## Setting the volume per atom of TiCrN2 (P4/mmm) by variation of strain along [001] under uniaxial stress

Task: find the strain along [001] under uniaxial stress at which TiCrN2 (P4/mmm) has a volume per atom of 9.155 Å³ (tolerance 0.010 Å³). Calculations are run with PBEsol in VASP. The available settings are limited to 0, +1.2, +2.4 and +3.6 %.

Run 1, at 0 %: 8.931 Å³. Because stretching a crystal usually gives it more volume, and the value obtained so far is too low, the search was moved to +1.2 %. This run gave 9.004 Å³. By a straight line through the two latest results, the target lies at about +3.7 %. The run at +3.6 %, nearest to it, gives 9.152 Å³. This meets the target of 9.155 Å³ within the tolerance. No further runs were made.